We have 12 crystals of space group P-4m2 that contain arsenic and want the one whose elastic constant C11 is 90.44 GPa, within 4.00 GPa. Each candidate gets its own PET-OMAD-S calculation in UPET, one after another. To start with, this is the mean nearest-neighbour distance of each candidate from earlier calculations:

| candidate | mean nearest-neighbour distance (Å) |
|---|---|
| CsGaCuAs2 | 2.689 |
| GaIn3As4 | 2.577 |
| Al3InSb2As2 | 2.574 |
| AlGa2InAs4 | 2.483 |
| LiIn3As2Se2 | 2.589 |
| In6SbAs2P3 | 2.596 |
| Ga2AsN | 2.132 |
| Al4AsP3 | 2.384 |
| Ga2AsP | 2.388 |
| Ga4AsP3 | 2.370 |
| Al3InAs2N2 | 2.161 |
| GaBAs2 | 2.208 |

Earlier results for crystals of space group P-4m2 that contain arsenic show that a larger mean nearest-neighbour distance mostly goes with a lower elastic constant C11, and we use that to pick the next candidate.

Beginning with Al3InAs2N2, we get an elastic constant C11 of 165.52 GPa. The value lies above the target. A crystal with a larger mean nearest-neighbour distance should help, so AlGa2InAs4 (2.483 Å) is next, giving 110.71 GPa. Drawing a straight line through the last two points, the target should sit near a mean nearest-neighbour distance of 2.602 Å. The closest remaining candidate is In6SbAs2P3, at 2.596 Å, which gives 93.70 GPa. That matches the target of 90.44 GPa, so this is the crystal the search was after.